Suppose we need the electron affinity of InN (zinc blende) to be 4.557 eV, to within 0.030 eV. At which thickness of a film with (110) faces does that happen? Calculations with PBE in SIESTA 5.4.2 can tell us. You cannot pick any value you like here. Runs are possible at 3.5, 7.1, 10.6 and 14.1 Å, and at no other settings.

The first calculation, at 3.5 Å, gives 4.101 eV. Because we started at an extreme setting and the result was too low, there is only one direction left to go. Next comes 10.6 Å, which gives 4.693 eV. Because the target sits between the values at 3.5 Å and 10.6 Å, the next setting is 7.1 Å, which yields 4.537 eV. That is within the tolerance of the target, so the search is finished.